### Target density within a group of crystals that contain sulfur

Target: a density of 6.31 g/cm³, within 0.10 g/cm³. Candidates: 12 crystals that contain sulfur. Each is calculated in turn with LDA in CP2K. The mean atomic mass of each candidate is already known:

| candidate | structure | mean atomic mass (u) |
|---|---|---|
| SnPbSeS | Pmm2 | 109.2 |
| Zn4SeS3 | P3m1 | 54.6 |
| Zn5Se4S | R3m | 67.5 |
| Bi2SbTe2S | P-3m1 | 137.8 |
| Mo3Se2S4 | Cm | 63.8 |
| Mg3Zn2S5 | I4/mmm | 36.4 |
| Mg2SeS | Cm | 39.9 |
| GeSb2Te3S | R3m | 104.4 |
| Sb4SeS | P3m1 | 99.7 |
| ZnCd2S3 | P3m1 | 64.4 |
| Y2Te2S | R-3m | 93.0 |
| Ga4Te2SeS | P3m1 | 80.6 |

Earlier results for crystals that contain sulfur show that a higher mean atomic mass mostly goes with a higher density. This guides the choice.

First candidate: Zn5Se4S, with 5.29 g/cm³. This is too low. The next candidate is Y2Te2S, whose mean atomic mass is higher, at 93.0 u. It gives 5.52 g/cm³. The result is below the target. SnPbSeS has a higher mean atomic mass (109.2 u) and is tried next. It gives 7.12 g/cm³. Linear estimate: a mean atomic mass of about 101.0 u. Nearest remaining candidate: Sb4SeS, with 99.7 u. Result: 6.31 g/cm³. That matches 6.31 g/cm³. Search done after four runs.